The task is to find the biaxial strain in the (100) plane that gives Al2Ni (C2/m) an in-plane stress of 3.10 GPa within 0.30 GPa. Each run is a PBEsol calculation in GPAW 26.7.0. Runs are restricted to the following settings: -1.5, -0.75, +0.75 and +1.5 %.

The first run, at -0.75 %, gives -1.71 GPa. So far the value is too low. The next setting follows from the fact that more stretching needs more tensile stress, which points to +1.5 %. Its result is 3.30 GPa. That meets the target within the tolerance, and the search ends there. Between the calculated points, 3.10 GPa would be hit at about +1.410 %.